## Searching crystals of four elements for a target band gap

We look for a crystal among 11 crystals of four elements whose band gap is 3.404 eV, to within 0.100 eV. Candidates are calculated one by one with r2SCAN in GPAW. Before the search, we already know the mean atomic mass of each candidate, as listed below.

| candidate | mean atomic mass (u) |
|---|---|
| HfGeSnC (P3m1) | 95 |
| SrAgSF (P4/nmm) | 62 |
| SrGeTeO6 (P312) | 43 |
| SiGeSn4N8 (Pm) | 49 |
| LaYCu2Sb4 (P4mm) | 105 |
| Ba3HfSn2O9 (P4/mmm) | 65 |
| GaCuSiSe4 (Ama2) | 68 |
| ZrHfSn2O8 (P-1) | 53 |
| In8SbAs6P (Cm) | 95 |
| Al3GaSb2As2 (Cmm2) | 68 |
| Ti2TaVO8 (Cm) | 38 |

Earlier results for crystals of four elements show that those with a higher mean atomic mass mostly have a smaller band gap. This guides the choice of the next candidate.

For the first candidate, SrGeTeO6, the band gap comes out as 4.147 eV. The result lies above the target, so the search moves to a higher mean atomic mass. ZrHfSn2O8, at 53 u, gives 3.349 eV. This is the crystal we were looking for, and the search ends here.